The aim is to find which of 11 crystals of space group C2/m that contain oxygen has a band gap of 7.398 eV, within 0.200 eV. The band gap is calculated for one candidate at a time with mBJ in VASP 6.6.1. Structural relaxation had been carried out beforehand with PBE. Each candidate is listed below with its known mean atomic mass.

| candidate | mean atomic mass (u) |
|---|---|
| Lu6TaNbO14 | 70.3 |
| Sr4MgZnB4O12 | 30.7 |
| Ag2CO3 | 46.0 |
| CuCrO2 | 36.9 |
| NbAlO4 | 30.6 |
| Sc2O3 | 27.6 |
| ScAlCu2O4 | 32.9 |
| Na2CO3 | 17.7 |
| Y2Si2O7 | 31.5 |
| CdSnO3 | 55.8 |
| Sr2ZnB2O6 | 32.6 |

The choice was guided by earlier results for crystals of space group C2/m that contain oxygen, in which a higher mean atomic mass mostly comes with a smaller band gap. Starting with Y2Si2O7, the calculated band gap is 6.713 eV. The value is below the target, and Sc2O3, with a lower mean atomic mass of 27.6 u, is tried next. It gives 5.292 eV. For Sc2O3, the result moved away from the target despite the rule of thumb. This indicates that mean atomic mass alone is not decisive. Since the value is too low, the next candidate should have a lower mean atomic mass. Na2CO3 (17.7 u) is chosen and gives 7.454 eV. The search ends here, as this crystal fits the target. In total, three runs were made.